### Finding the strain along [0001] under uniaxial stress that gives ScInN2 (R-3m) its wanted band gap

Calculations with PBE in FLEUR MaX-R8.1 tell us at which strain along [0001] under uniaxial stress the band gap of ScInN2 (R-3m) equals 1.96 eV within 0.01 eV. We use crystal structures that PBEsol relaxed beforehand. The available runs use -2.25, -1.5, -0.75 and 0 %, and nothing lies in between.

We start at -2.25 % and obtain 1.99 eV. The search starts at the end of the available range, but the value there is too high. As a result, every remaining candidate lies on one side, and -1.5 % comes next. It yields 1.98 eV. A linear estimate gives about 0.00 %. Since 0 % is the nearest available setting, we run it and get 1.90 eV. With the target between the results at -1.5 % and 0 %, the next setting is -0.75 %. It returns 1.95 eV. This lies within the tolerance, so the search stops after four runs.

The next table sums up the runs in the order in which the text describes them.

<table>
<tr><th>strain (%)</th><th>band gap (eV)</th></tr>
<tr><td>-2.25</td><td>1.99</td></tr>
<tr><td>-1.5</td><td>1.98</td></tr>
<tr><td>0</td><td>1.90</td></tr>
<tr><td>-0.75</td><td>1.95</td></tr>
</table>